Finding a crystal with a set elastic constant C11 among crystals that contain indium

We searched 10 crystals that contain indium for an elastic constant C11 of 106.56 GPa within 8.00 GPa, running rev-vdW-DF2 in CP2K 2026.2 on one candidate at a time. The mean nearest-neighbour distance of each candidate was known from earlier calculations:

```
candidate,mean nearest-neighbour distance (Å)
InBSbN (P3m1),1.912
InSe (P6_3/mmc),2.688
In3AsP2 (I-4m2),2.601
Ti3InC (Pm-3m),2.292
ScInN2 (P3m1),2.124
LiIn2Rh (Heusler),2.825
LiIn2Ir (Heusler),2.829
GaInN2 (P-4m2),2.042
InAs (zinc blende),2.680
ZnIn2Ag (Heusler),3.046
```

We relied on a trend seen earlier for crystals that contain indium, where those with a larger mean nearest-neighbour distance mostly had a lower elastic constant C11.

First, ZnIn2Ag was calculated and gave 43.83 GPa. Since the result was too low, we chose LiIn2Rh, with a smaller mean nearest-neighbour distance of 2.825 Å. It gave 110.85 GPa. After two runs, LiIn2Rh gave 110.85 GPa and met the target.